# Search over strain along [010] under uniaxial stress for a chosen volume per atom of Co2CuRu (C2/m)

I search for the strain along [010] under uniaxial stress that gives Co2CuRu (C2/m) a volume per atom of 11.53 Å³ (tolerance 0.01 Å³), calculating with PBEsol in SIESTA. The settings available to me are 0, +1.2, +2.4 and +3.6 %, and no others.

Starting point: 0 %, giving 11.45 Å³. Stretching a crystal usually gives it more volume. With the current value too low, that points me to +1.2 %, and the run there gives 11.49 Å³. A straight line through the last two runs reaches the target at about +2.4 %. The nearest available setting is +2.4 %, which gives 11.53 Å³. Close enough to 11.53 Å³. I stop the search after three runs.